The target is an electron affinity of 3.584 eV, within 0.100 eV, among 11 single layers. The electron affinity is obtained for one candidate at a time from r2SCAN calculations in GPAW. For each candidate, the band gap has been obtained in earlier calculations. These values are as follows.

| candidate | band gap (eV) |
|---|---|
| Bi2Se3 | 1.18 |
| TiSnS4 | 0.41 |
| NiBr2 | 1.85 |
| Mg2ZnCl6 | 5.58 |
| HgGeBr6 | 1.79 |
| AuBr | 2.35 |
| CdMoSO6 | 3.33 |
| SnI2 | 2.36 |
| GaP | 1.79 |
| Ga8Se5S3 | 2.58 |
| Cd2Br3Cl | 3.98 |

For single layers, earlier results indicate that the electron affinity is mostly smaller where the band gap is larger. The choice of the next candidate follows this.

The first candidate is HgGeBr6, whose electron affinity comes out as 5.390 eV.

Since the value is too high, a candidate with a larger band gap follows, namely CdMoSO6 with 3.33 eV. The calculation gives 5.796 eV.

Against the rule of thumb, CdMoSO6 lies further from the target than the previous candidate. The band gap alone therefore does not determine the result, and the search proceeds. As the value exceeds the target, the next candidate is chosen with a larger band gap. This is Mg2ZnCl6 (5.58 eV), which yields 2.723 eV.

As the value falls short of the target, the next candidate is chosen with a smaller band gap. This is Cd2Br3Cl (3.98 eV), which yields 3.680 eV.

This crystal is therefore the one sought, and the search ends.